## Target formation energy search across crystals that contain titanium

This search covers 14 crystals that contain titanium. The aim is a formation energy of -1.060 eV/atom, within 0.100 eV/atom, calculated with r2SCAN in GPAW, one crystal after another.

Known beforehand for all candidates, the mean atomic mass is:

```json
[
  {"candidate": "HfTi2WO8", "structure": "C2/m", "mean atomic mass (u)": 49},
  {"candidate": "HfTi4VN6", "structure": "P3m1", "mean atomic mass (u)": 42},
  {"candidate": "TiRu2Mo", "structure": "P4/mmm", "mean atomic mass (u)": 86},
  {"candidate": "TiMoSiGe", "structure": "P-6m2", "mean atomic mass (u)": 61},
  {"candidate": "Ti3Ga", "structure": "P4/mmm", "mean atomic mass (u)": 53},
  {"candidate": "TiIrSi2", "structure": "Pmc2_1", "mean atomic mass (u)": 74},
  {"candidate": "TiZnRh2", "structure": "Heusler", "mean atomic mass (u)": 80},
  {"candidate": "TiV3S8", "structure": "Immm", "mean atomic mass (u)": 38},
  {"candidate": "Hf2TiMoO8", "structure": "Pmm2", "mean atomic mass (u)": 52},
  {"candidate": "TiPtSi2", "structure": "Pmn2_1", "mean atomic mass (u)": 75},
  {"candidate": "TiTaRu2", "structure": "P4/mmm", "mean atomic mass (u)": 108},
  {"candidate": "Ti3Nb2MoN6", "structure": "P4/mmm", "mean atomic mass (u)": 42},
  {"candidate": "HfTiNbC3", "structure": "I4mm", "mean atomic mass (u)": 59},
  {"candidate": "TiTa2NbSi4", "structure": "Pmm2", "mean atomic mass (u)": 77}
]
```

Among crystals that contain titanium, a higher mean atomic mass mostly goes with a higher formation energy, according to earlier results. The search uses this to pick candidates.

First candidate: TiZnRh2. Its formation energy comes out at -0.854 eV/atom. That is too high, so we move to a crystal with a lower mean atomic mass: TiPtSi2, at 75 u. It gives -0.554 eV/atom. Against expectation, TiPtSi2 takes us further from the target. Clearly the mean atomic mass is not the only factor. We carry on. Since the value is too high, we try HfTiNbC3, which has a lower mean atomic mass (59 u). Result: -0.949 eV/atom. Linear estimate: a mean atomic mass of about 55 u. Nearest remaining candidate: Ti3Ga (53 u). Result: -0.261 eV/atom. This does not fit the rule of thumb: Ti3Ga lands further from the target. Other things besides the mean atomic mass matter, so we keep searching. We need a lower value and turn to TiV3S8, with a lower mean atomic mass of 38 u. It returns -1.015 eV/atom. This is the crystal we want, and the search ends.